**Determination of the biaxial strain in the (001) plane that gives GeSnSb4Te8 (Cm) the required volume per atom**

The question addressed here is which biaxial strain in the (001) plane gives GeSnSb4Te8 (Cm) a volume per atom of 31.608 Å³, with a tolerance of 0.100 Å³. The answer is obtained from PET-OMat-S+D3(BJ) calculations in UPET. The set of admissible settings is restricted to -2.4, -1.2, 0, +1.2 and +2.4 %.

Starting at 0 %, the value obtained is 32.401 Å³. At this stage the result is too high. It is known that stretching a crystal usually gives it more volume. The search therefore moves to -2.4 %, where the calculated value is 31.143 Å³. A linear estimate based on the last two results places the target near -1.5 %. The run is made at the closest available setting, -1.2 %, and yields 31.652 Å³. As this lies within the tolerance, the search terminates here.